# Searching crystals that contain aluminium for a given formation energy

In this exercise we search among 17 crystals that contain aluminium for one whose formation energy is -1.982 eV/atom within 0.080 eV/atom. Each candidate is calculated in turn with PBEsol in VASP. From earlier calculations we have the mean nearest-neighbour distance for each candidate. These values are shown below.

<table>
<tr><th>candidate</th><th>mean nearest-neighbour distance (Å)</th></tr>
<tr><td>Al4CoNiRu2 (R-3m)</td><td>2.5039</td></tr>
<tr><td>Y2ScAlN4 (R-3m)</td><td>2.2575</td></tr>
<tr><td>Hf2Al3Cu (Cm)</td><td>2.5922</td></tr>
<tr><td>Al2CoNiO6 (R3)</td><td>1.8690</td></tr>
<tr><td>Al2AgAuO4 (P-6m2)</td><td>1.9635</td></tr>
<tr><td>Sc2AlGa4InAs8 (Pm)</td><td>2.4854</td></tr>
<tr><td>AlGa2N3 (C2/c)</td><td>2.0598</td></tr>
<tr><td>Al2GaSb3 (P3m1)</td><td>2.6589</td></tr>
<tr><td>Ti6AlSn (P-6m2)</td><td>2.8585</td></tr>
<tr><td>Hf2TaAlO8 (I-4)</td><td>1.8983</td></tr>
<tr><td>V3Al3P8 (P-6)</td><td>2.3077</td></tr>
<tr><td>Al3Pt (P-6m2)</td><td>2.6532</td></tr>
<tr><td>Al2GaInAs3N (Amm2)</td><td>2.2458</td></tr>
<tr><td>AlGa4InN6 (Cm)</td><td>1.9409</td></tr>
<tr><td>Al3Ni2 (P-3m1)</td><td>2.4186</td></tr>
<tr><td>ScAlInN3 (P4mm)</td><td>2.1378</td></tr>
<tr><td>Al2InAs3 (P3m1)</td><td>2.4821</td></tr>
</table>

To guide the choice, we use what earlier results for crystals that contain aluminium show, namely that a larger mean nearest-neighbour distance usually comes with a higher formation energy.

The first candidate is Al3Ni2, and its formation energy comes out as -0.628 eV/atom.

This is too high, so we turn to a crystal with a smaller mean nearest-neighbour distance: Al2AgAuO4, whose mean nearest-neighbour distance is 1.9635 Å. It gives -2.020 eV/atom.

This is the crystal we were looking for, and it took two runs to find it.